Among 11 crystals that contain palladium, we look for a Fermi velocity of 4.30 ×10⁵ m/s, allowing 0.20 ×10⁵ m/s. Candidates are calculated one after another with r2SCAN in VASP. Before the calculations, the structures were relaxed using PBEsol. We list the known mean atomic mass for each candidate here.

```
candidate   structure  mean atomic mass (u)
FeCoNiPd         P2/m                 69.97
Ni2Pd            Immm                 74.60
FeCoPdPt         Pmmm                104.07
CoPd        CsCl type                 82.68
FeCo2Pd        I4/mmm                 70.03
NiPd          WC type                 82.56
CoNi2Pd          P2/m                 70.68
YPd3       Cu3Au type                102.04
MnCoNiPd         P4mm                 69.75
LaPd3      Cu3Au type                114.54
NiPdGe2          P4mm                 77.59
```

In earlier results for crystals that contain palladium, candidates with a higher mean atomic mass were mostly those with a higher Fermi velocity. This informs which one we try next.

Our first calculation, for FeCoPdPt, yields 5.10 ×10⁵ m/s.

The result is above the target. Next is CoPd, with a lower mean atomic mass of 82.68 u, giving 4.24 ×10⁵ m/s.

The search ends here, since this crystal is the one that matches 4.30 ×10⁵ m/s.